### Finding a crystal with a given bulk modulus among crystals that contain aluminium

There are 13 crystals that contain aluminium to choose from. We want a bulk modulus of 173.7 GPa, with a tolerance of 5.0 GPa. UPET 0.3.1 computes one candidate at a time with PET-OMat-S.

Each candidate's formation energy was calculated before. The values are listed here.

```
candidate	structure	formation energy (eV/atom)
Mg6Zn2AlN	P4/mmm	0.182
Al6CoNiCu2	P3m1	-0.416
Ti3Al2Mo	P-3m1	-0.358
Al2In2CoAu	R-3m	-0.226
Sc2Ta2Al3	P6/mmm	-0.315
GaAlSb2	P2/m	-0.040
Al5GaP5N	Cm	-0.575
Be2AlGaIr4	R-3m	-0.626
Al7As2P3N2	Imm2	-0.586
AlGaIn3As4P	Cm	-0.299
AlCoRu	I4mm	-0.263
SrCaAl7Ge	P4mm	-0.241
TaNbAl4Ni2	Cm	-0.250
```

Among crystals that contain aluminium, a higher formation energy mostly goes with a lower bulk modulus. Earlier results show this. We use it to pick the next candidate.

The first calculation is for AlGaIn3As4P. It yields 55.5 GPa. The value is too low. We choose Be2AlGaIr4, whose formation energy is lower, at -0.626 eV/atom. It returns 235.9 GPa. Draw a straight line through the last two points. It meets the target near a formation energy of -0.513 eV/atom. Al5GaP5N is closest, at -0.575 eV/atom, and yields 87.0 GPa. The linear estimate from the last two results is a formation energy of about -0.605 eV/atom. The closest remaining candidate is Al7As2P3N2, with -0.586 eV/atom. Its result is 93.6 GPa. The search is complete, with no crystal found. The bounds on the formation energy are -0.626 eV/atom and -0.586 eV/atom. They come from the results so far together with the guiding rule. Every untried candidate lies outside them. The closest result belongs to Be2AlGaIr4, at 235.9 GPa.